Out of 12 crystals of four elements, one with a maximum zone-centre phonon frequency without LO shift of 242 cm⁻¹ is wanted, within 20 cm⁻¹. The maximum zone-centre phonon frequency without LO shift of each candidate is calculated separately, with PET-OMat-S in UPET 0.3.1. From earlier calculations, the mean nearest-neighbour distance is already known for each candidate. The values are as follows.

```
candidate    structure  mean nearest-neighbour distance (Å)
ZrHf2TiN4         C2/m                                2.215
Y2MnFeO6         P-6m2                                2.023
Hf5NbCN5          P3m1                                2.259
TiTaNb5N7         I4mm                                2.176
Zr4Co4Sb3As      P-43m                                2.603
MnGaCuPt         F-43m                                2.638
Nb3Co6AgW3          Cm                                2.491
Ba2NbFeO6       P4/mmm                                2.180
ScAl2InN4          R3m                                2.150
Sc4AlInN6         C2/m                                2.181
La2VCuO6        P4/mmm                                2.077
MnFe2Ni2Pd3       Amm2                                2.570
```

Among crystals of four elements, a larger mean nearest-neighbour distance has mostly gone together with a lower maximum zone-centre phonon frequency without LO shift in earlier results, and the search uses this to choose the next candidate.

The search begins with Ba2NbFeO6. Its maximum zone-centre phonon frequency without LO shift is 659 cm⁻¹.

That is too high. A candidate with a larger mean nearest-neighbour distance is needed, so MnGaCuPt (2.638 Å) comes next and gives 206 cm⁻¹.

A linear estimate from the last two results places the target near a mean nearest-neighbour distance of 2.602 Å. The closest remaining candidate is Zr4Co4Sb3As (2.603 Å), which gives 258 cm⁻¹.

That value is close enough to 242 cm⁻¹, so this crystal is the one sought, found after three runs.